For CsClO4 (F-43m), the question is which thickness of a film with (001) faces brings the electron affinity to 1.158 eV, within 0.020 eV. This is answered by calculations with r2SCAN in VASP. Runs are limited to 4, 8.1, 12.1 and 16.2 Å, and no intermediate settings are available.

The initial calculation at 12.1 Å yields 1.101 eV. As the result is too low and the direction of change is not yet known, a second calculation follows at 4 Å. It yields 0.827 eV. Reversing direction after a step that went the wrong way, we run at 16.2 Å and find 1.164 eV. The deviation from the target is now within the tolerance. In all, three runs were made.